For Mn2CoNi (Pmmm), we want the biaxial strain in the (001) plane that gives a maximum atomic spin moment of 2.09 μB within 0.01 μB. Calculations with LDA in SIESTA settle this. We took the structures as relaxed with PBEsol and did not relax them again. Only the settings -2, -1, 0, +1 and +2 % are available for runs.

At 0 %, the first result is 1.94 μB. The value is below the target. Since one run gives no direction, we try +1 % next, which gives 2.01 μB. A linear estimate from the last two runs puts the target near +2.1 %. We run at +2 %, the closest setting available, and get 2.09 μB. That is within the tolerance, which ends the search after three runs.